### Biaxial strain in the (10-10) plane as a handle on the minimum optical phonon frequency of ZrN (NiAs type)

Here's a search for the biaxial strain in the (10-10) plane at which ZrN (NiAs type) has a minimum optical phonon frequency of 150.89 cm⁻¹ (tolerance 0.90 cm⁻¹). All runs are PBE, done in VASP. Keep in mind that runs are only possible at 0, +0.75, +1.5 and +2.25 %, so the answer has to be one of those settings.

At 0 %, the first calculation comes out at 169.38 cm⁻¹. That first value was too high, and because it came from the setting at the edge of the range, there's just one direction left to try. +1.5 % came next and gave 156.79 cm⁻¹. A straight-line fit to the last two runs points to about +2.20 %. The nearest setting is +2.25 %, with a result of 150.66 cm⁻¹. This one is inside the tolerance, which ends the search.